Finding a target density among crystals that contain phosphorus

Among 12 crystals that contain phosphorus, we looked for one with a density of 14.8 g/cm³, within 0.2 g/cm³. The density was calculated with AM05 in SIESTA 5.4.2, candidate by candidate.

Each candidate came with a known mean atomic mass, shown below.

```
candidate	structure	mean atomic mass (u)
Bi2P2Te3	C2/m	123.24
Cs2PNO6	Pm	40.68
Mg6AsP2Br3	R32	43.53
Al2GaIn5Sb2P6	Pm	70.45
Ga3InP4	P-43m	55.99
GaTlAsP	Pmm2	95.00
GaIn2AsP2	Cm	72.71
In4AsP3	P-4m2	78.39
NiP	NiAs type	44.83
GaAu5P	P4/mmm	155.08
GaP	zinc blende	50.35
InP	zinc blende	72.90
```

We relied on a trend seen in crystals that contain phosphorus. Where the mean atomic mass was higher, the density was mostly higher too. The next candidate was picked on that basis.

A first calculation on Mg6AsP2Br3 gave a density of 2.8 g/cm³. Below the target. A crystal with a higher mean atomic mass was needed. We took GaAu5P (155.08 u), which gave 14.7 g/cm³. That was within the tolerance, so this crystal was the one sought. No more crystals were tried.